### Locating a required longitudinal speed of sound among crystals that contain bismuth

From a set of 13 crystals that contain bismuth, a crystal with a longitudinal speed of sound of 3.9 km/s, within 0.2 km/s, is to be found. For this, SevenNet-l3i5 calculations in SevenNet 0.13.0 are carried out on one candidate after another.

The table below lists the volume per atom of each candidate, as obtained in earlier calculations.

```
candidate            volume per atom (Å³)
GaInBi2 (P-4m2)                      36.5
CoAgBi4 (P2_1/c)                     25.8
Cd2Ge2Bi2AsP (P1)                    30.0
In2Ni6BiSb (Pmm2)                    16.3
KRu2BiO6 (Imm2)                      12.5
Ba6Na2BiSbO12 (R-3)                  17.6
Ag3Bi2SbSe6 (P-3m1)                  25.0
BiSbTe3 (Cc)                         35.6
Ti2RuBiO6 (R3)                       11.7
LaAl2BiO6 (P4/mmm)                   11.0
NaAgBi2O6 (R3)                       15.2
Na3CaBiSe4 (P-43m)                   32.9
NaTi2BiO6 (P4/mmm)                   11.9
```

Earlier results for crystals that contain bismuth show that those with a larger volume per atom mostly have a lower longitudinal speed of sound. This guides the choice of candidates.

The first candidate is CoAgBi4, with a calculated longitudinal speed of sound of 2.3 km/s. To bring the result up, a candidate with a smaller volume per atom is needed. The next calculation is for In2Ni6BiSb, with a volume per atom of 16.3 Å³, and gives 3.9 km/s. The crystal thus meets the target of 3.9 km/s, and the search concludes.